**A crystal with a chosen surface energy among films that contain tin**

Using CHGNet 0.3.0 in the chgnet package, the surface energy was calculated for one candidate at a time, to find which of 10 films that contain tin reaches 0.62 J/m², within 0.04 J/m².

Earlier calculations give the following values of mean nearest-neighbour distance for the candidates.

| candidate | crystal structure | film | mean nearest-neighbour distance (Å) |
|---|---|---|---|
| Na2CoSnO4(010) | C2/m | 4.7 Å | 2.06 |
| SnSe(110) | rock salt | 8.4 Å | 2.84 |
| SnPbTeSe(11-20) | R3m | 4.4 Å | 2.82 |
| SnSiO4(010) | Cmmm | 9.6 Å | 1.85 |
| HfSnO4(100) | Cmmm | 10.2 Å | 2.04 |
| SnO2(110) | I4_1/amd | 5.7 Å | 2.00 |
| YSn3(111) | Cu3Au type | 10.7 Å | 3.19 |
| SnPbTe2(11-20) | R-3m | 4.5 Å | 2.97 |
| WSn2(0001) | P6_222 | 5.0 Å | 2.70 |
| Cs2SnCl6(100) | Fm-3m | 11.4 Å | 2.75 |

Earlier data on films that contain tin point the way here. Those with a larger mean nearest-neighbour distance mostly show a lower surface energy.

First in line is SnSiO4(010). Its surface energy is 1.04 J/m². Since the value is too high, the next candidate should have a larger mean nearest-neighbour distance. That is Na2CoSnO4(010), at 2.06 Å, and it yields 0.75 J/m². Above the target, so the search turns to a larger mean nearest-neighbour distance. For WSn2(0001), with a mean nearest-neighbour distance of 2.70 Å, the result is -0.13 J/m². The search aimed at 0.62 J/m² and ends here without a hit. The results so far, together with the rule used to choose candidates, put the mean nearest-neighbour distance of the wanted crystal between 2.06 Å and 2.70 Å. No untried candidate lies in that window. Of the crystals computed, Na2CoSnO4(010) came closest, with 0.75 J/m².